Using VASP with PBEsol, we search for the biaxial strain in the (0001) plane at which the volume per atom of FePdSi4 (R-3m) equals 14.06 Å³, allowing 0.02 Å³. Runs can be performed at -2.25, -1.5, -0.75 and 0 %, but not at any intermediate setting.

We start at -2.25 %, which gives 13.74 Å³. The result so far is too low. Since stretching a crystal usually gives it more volume, we move to -0.75 %, which gives 13.98 Å³. Fitting a straight line to the last two runs gives about -0.25 %. Running at 0 %, the nearest setting, yields 14.06 Å³. The target is met at 0 %, with 14.06 Å³, after three runs.